Which of 15 crystals that contain aluminium has a minimum direct gap of 4.2 eV, within 0.3 eV? I calculated the minimum direct gap with PBE0@PBE in GPAW 26.7.0, one candidate at a time. All calculations start from structures that I relaxed earlier with PBE. Below, each candidate is listed with its known mean atomic mass.

```
candidate    structure  mean atomic mass (u)
AlGa2N3             Cm                  34.7
Al2CS              R3m                  24.5
AlH3O3      P2_12_12_1                  11.1
Al3As2P           P3m1                  43.6
BaAl2SnO6           R3                  40.6
AlP        zinc blende                  29.0
NaAlO2            R-3m                  20.5
AlGaSbP     I2_12_12_1                  62.4
CaLiAlF6         P-31c                  20.9
AlGaS3            C2/m                  38.6
AlInO3             R32                  38.0
Al2GaAsP2         Imm2                  43.4
AlIn2N3          I-4m2                  49.8
AlPO4             P2_1                  20.3
InAlSb2            R3m                  96.3
```

For crystals that contain aluminium, earlier results indicate that a higher mean atomic mass mostly goes with a smaller value of minimum direct gap, and I chose the candidates with this in mind.

A first run for AlInO3 gives 4.9 eV.

Since the result is too high, the next candidate has a higher mean atomic mass. I chose Al2GaAsP2 (43.4 u), which gives 3.0 eV.

The linear estimate from the last two results is a mean atomic mass of about 40.0 u. Among the remaining crystals, BaAl2SnO6 with 40.6 u is nearest, and its result is 4.1 eV.

This is the crystal sought, with a value that matches 4.2 eV within the tolerance.